**Matching a required band gap within crystals with the zinc-blende structure**

I want to find which of the 11 crystals with the zinc-blende structure reaches a band gap of 3.0 eV, within 0.2 eV. To answer this I calculate one candidate at a time with rev-vdW-DF2 in Quantum ESPRESSO. For each candidate, the formation energy is known from earlier calculations:

```
candidate  formation energy (eV/atom)
TlI                            −0.682
BN                             −1.370
BeS                            −1.239
SnC                             0.753
HS                              0.731
HgF                            −0.868
SiC                            −0.294
HgS                            −0.197
GeSe                            0.045
SnTe                            0.024
LiCl                           −1.997
```

Earlier results for crystals with the zinc-blende structure show that those with a higher formation energy mostly have a smaller band gap. This relation guides the choice among the candidates.

The first candidate is HgF, with a band gap of 0.0 eV. Since the result is below the target, I picked a crystal with a lower formation energy: LiCl, at −1.997 eV/atom. It gives 5.9 eV. The straight line through the last two results meets the target near a formation energy of −1.442 eV/atom, so I ran BN, whose formation energy of −1.370 eV/atom is the closest left. It gives 4.5 eV. Since the result is above the target, I picked a crystal with a higher formation energy: BeS, at −1.239 eV/atom. It gives 3.1 eV. That matches the target of 3.0 eV, and the search ends after four runs.